Adjustment of the density of states near the Fermi level of Ca2AgSn (Amm2) by variation of the strain along [001] under uniaxial stress

For Ca2AgSn (Amm2), the strain along [001] under uniaxial stress is to be found at which the density of states near the Fermi level comes to 0.486 states/eV per atom, with a tolerance of 0.004 states/eV per atom. The runs are done with PBEsol in VASP. The runs are restricted to -2.4, -1.6, -0.8 and 0 %.

At -1.6 %, a value of 0.529 states/eV per atom is found in the first run.

Too high a value is found, but one run does not show the direction. A second run at 0 % gives 0.488 states/eV per atom.

This result is accepted, as it falls within the tolerance of the target. The search required two runs.